The question was which of 8 crystals of the CsCl type had a transverse speed of sound of 3.217 km/s, within 0.060 km/s. We calculated the transverse speed of sound one candidate at a time, with MEAM in LAMMPS. This was the mean atomic mass we already knew for each candidate:

\begin{tabular}{lr}
\hline
candidate & mean atomic mass (u) \\
\hline
FeCo & 57.39 \\
MnCo & 56.94 \\
LiMg & 15.62 \\
TiNi & 53.28 \\
AlCo & 42.96 \\
TiCo & 53.40 \\
AlNi & 42.84 \\
YMg & 56.61 \\
\hline
\end{tabular}

We relied on a trend from earlier results for crystals of the CsCl type: a higher mean atomic mass mostly came with a lower transverse speed of sound.

We picked LiMg to start with, and it came out at 3.308 km/s.

With the result above the target, we chose AlCo, which had a higher mean atomic mass at 42.96 u, and got 4.259 km/s.

Against the rule, AlCo ended up further from the target, a reminder that mean atomic mass was not everything. We carried on. With the result above the target, we chose FeCo, which had a higher mean atomic mass at 57.39 u, and got 3.191 km/s.

This was the crystal we wanted, so we stopped there.